Among 10 crystals of space group F-43m that contain iridium, one with an elastic constant C11 of 106 GPa to within 10 GPa was sought. Candidates were calculated one at a time with PBEsol in GPAW 26.7.0.

Earlier calculations provide the formation energy of each candidate, as given in the table below.

```
candidate,formation energy (eV/atom)
TiAlIrRu,-0.950
TiIrWMo,-0.314
Li2CdIr,-0.017
TiTaIrMo,-0.571
Li2ZnIr,-0.130
ZrTiIrMo,-0.533
TiAlCuIr,-0.642
TiAlAgIr,-0.498
LiBeCuIr,-0.141
TiVIrMo,-0.522
```

In earlier results for crystals of space group F-43m that contain iridium, a higher formation energy usually came with a lower elastic constant C11. Candidates were selected with this in mind.

The search opens with TiAlIrRu, whose elastic constant C11 comes out at 438 GPa.

As the value is above the target, TiIrWMo is chosen next for its higher formation energy of -0.314 eV/atom, and it gives 438 GPa.

The value lies above the target. The search therefore moves to Li2ZnIr, whose formation energy of -0.130 eV/atom is higher, and obtains 110 GPa.

Because this result lies within the tolerance, this crystal is the one sought, identified after three runs.